Task: find the shear strain between [100] and [001] at which the mean nearest-neighbour distance of Zn2Co2Ru2SiGe (P-4m2) reaches 2.4305 Å within 0.0050 Å, using PET-OMat-S calculations in UPET. The search is restricted to the settings 0, +2.25, +4.5 and +6.75 %.

The first run, at 0 %, gives 2.5239 Å. Since the first run, at an end setting, already gave a value that is too high, only one side is left. Next: +4.5 %, giving 2.4616 Å.

A linear estimate puts the target at about +6.7 %, so +6.75 % is next and gives 2.4292 Å. The result is close enough to 2.4305 Å, so the search is complete after three runs.